At which biaxial strain in the (110) plane does the strain normal to the plane of Te (Pm-3m) come to −1.8 %, within 0.2 %? The question is addressed by calculations with PBE, carried out in ABINIT 10.8.3. Calculations are available only at -1.5, -0.75, +0.75 and +1.5 %, so the question can be answered only for these settings.

For the first run, at −0.75 %, the value obtained is 0.8 %. It is known that a crystal that is stretched in a plane usually gets thinner across it. With the current value too high, the search therefore continues at +0.75 %, where the result is −0.9 %. A straight line through the last two runs reaches the target at about +1.54 %. The nearest available setting is +1.5 %, which gives −1.9 %. Since the target of −1.8 % is met within the tolerance, the search stops here.